Using VASP with PBEsol, we look for the thickness of a hydrogen-capped film with (11-20) faces at which the minimum direct gap of SiGe (P-3m1) comes to 2.208 eV, to within 0.080 eV. Relaxation of the structures had been done with PBE ahead of these runs. Sampling is restricted to 4, 5.9, 7.9 and 9.9 Å, with nothing in between.

First run: 4 Å, giving 2.808 eV. Starting from an extreme setting gave a value that was too high. That leaves settings on one side only, and 5.9 Å comes next, with a result of 2.153 eV. The target of 2.208 eV is met within the tolerance, and the search is complete after two runs.